Share of Se replaced by S needed for a target band gap of TlSe (I4/mcm)

Which share of Se replaced by S brings the band gap of TlSe (I4/mcm) to 0.843 eV, within 0.030 eV? Calculations with HSE06, done in VASP, settle this. Before these calculations, the structures had been relaxed with r2SCAN. The choice of setting is limited to 0, 25, 50, 75 and 100 %.

Run 1 is at 0 %. It gives 0.738 eV. The first run used a setting at one end of the range. Its value was too low. Only settings on one side remain. The next run uses 50 %. It gives 1.015 eV. From the last two runs, a straight line puts the target at about 19 %. At 25 %, the closest setting, the run gives 0.841 eV. The target 0.843 eV is met within the tolerance. The search ends here.